Screening crystals of three elements for a wanted transverse speed of sound

This search covers 12 crystals of three elements and looks for a transverse speed of sound of 3.67 km/s within 0.08 km/s, using rev-vdW-DF2 as implemented in CP2K 2026.2 for one candidate after another.

The following table collects the mean nearest-neighbour distance of the candidates from earlier calculations.

| candidate | structure | mean nearest-neighbour distance (Å) |
|---|---|---|
| Li2PtO2 | Immm | 1.97 |
| Sn2TeSe | P4/mmm | 3.15 |
| Ge2TeSe | P4/mmm | 2.94 |
| RbCdBr3 | cubic perovskite | 2.99 |
| BaLiBi | P-6m2 | 3.14 |
| BaMg2Sb2 | P-3m1 | 3.05 |
| SrZrO3 | cubic perovskite | 2.26 |
| CdHgS2 | P3m1 | 2.57 |
| Ge2SeS | Pm | 2.58 |
| Li2AlAg | F-43m | 2.73 |
| Si2SnC | Fmm2 | 2.01 |
| Pb4TeS3 | Pm-3m | 3.11 |

Earlier results for crystals of three elements show that those with a larger mean nearest-neighbour distance mostly have a lower transverse speed of sound. We use this to guide the choice among the candidates.

1. For Pb4TeS3, the first candidate, the transverse speed of sound is 1.94 km/s.
2. Since we fell short, we look for a smaller mean nearest-neighbour distance. Si2SnC, at 2.01 Å, gives 3.71 km/s.

That is within the tolerance, so this is the crystal we were looking for.